The question is which biaxial strain in the (100) plane gives MgZn4O5 (Cm) a volume per atom of 12.09 Å³, to within 0.02 Å³. I answered it with MACE-MPA-0 calculations in MACE. Runs are only available at -3.6, -2.4, -1.2 and 0 %.

A first run at −1.2 % gives 12.23 Å³. The value is too high, and since stretching a crystal usually gives it more volume, the next run uses −3.6 %. It gives 11.94 Å³. The last two runs, joined by a straight line, put the target near −2.4 %. The closest available, −2.4 %, gives 12.08 Å³. This is within the tolerance, and the search is done.

All runs, in the order they were made:

\begin{tabular}{lr}
\hline
strain (\%) & volume per atom (Å³) \\
\hline
-1.2 & 12.23 \\
-3.6 & 11.94 \\
-2.4 & 12.08 \\
\hline
\end{tabular}